Calculations with PBEsol in Quantum ESPRESSO are used to identify which of 10 crystals of space group P4/mmm that contain nickel reaches a maximum zone-centre phonon frequency without LO shift of 280.7 cm⁻¹, within 7.0 cm⁻¹, by taking the candidates one at a time.

We already have the mean atomic mass for all candidates, and it is listed below.

| candidate | mean atomic mass (u) |
|---|---|
| Al2NiPt | 76.9 |
| NiPt | 126.9 |
| Al2NiRh | 53.9 |
| CoNi | 58.8 |
| FeNi | 57.3 |
| NiPt2Os | 159.8 |
| NiMo | 77.3 |
| NiRu | 79.9 |
| ZnNiAu2 | 129.5 |
| K2NiCl4 | 39.8 |

The choice of candidates is guided by what earlier results show for crystals of space group P4/mmm that contain nickel, namely that those with a higher mean atomic mass mostly have a lower maximum zone-centre phonon frequency without LO shift.

For the first candidate, NiPt2Os, the maximum zone-centre phonon frequency without LO shift is found to be 217.7 cm⁻¹.

Since the value lies below the target, we turn to a crystal with a lower mean atomic mass, namely NiPt with 126.9 u, and obtain 249.9 cm⁻¹.

The result falls short of the target. We therefore choose NiRu, with its lower mean atomic mass of 79.9 u, and the calculation gives 244.0 cm⁻¹.

NiRu brings the value further from the target, contrary to the guide. The mean atomic mass is therefore not all that counts, and the search continues. Being below the target, the result points toward a lower mean atomic mass, so we calculate CoNi (58.8 u) and find 281.1 cm⁻¹.

Because this result meets the target of 280.7 cm⁻¹ within the tolerance, this crystal is the one the search was after.